There are 10 candidates, all of them crystals of three elements. We want one with a volume per atom of 20.78 Å³, accurate to 0.20 Å³. The calculations use PBE+D3(BJ), run in VASP.

The following table lists the mean atomic mass of each candidate, which is known beforehand.

```
candidate,mean atomic mass (u)
AlInS3 (Cm),47.6
Ca3P2O8 (R-3m),23.9
NbMoSe4 (Pmmn),84.1
TaGaF5 (Immm),49.4
NbTeSe (P-3m1),99.8
MoTeSe (Cm),100.8
LiGaCl4 (C2/m),36.4
TaMoSe4 (C2/m),98.8
Pt2SnTe6 (P-3m1),141.6
InAuTe2 (P-6m2),141.7
```

For crystals of three elements, earlier results link the mean atomic mass to the volume per atom. A higher mean atomic mass mostly comes with a larger volume per atom. The search follows this trend.

Step 1: calculate InAuTe2. The result is 33.64 Å³. Too high. Next comes AlInS3, with a lower mean atomic mass of 47.6 u. It yields 20.70 Å³. The tolerance is met. We have found the crystal after two runs.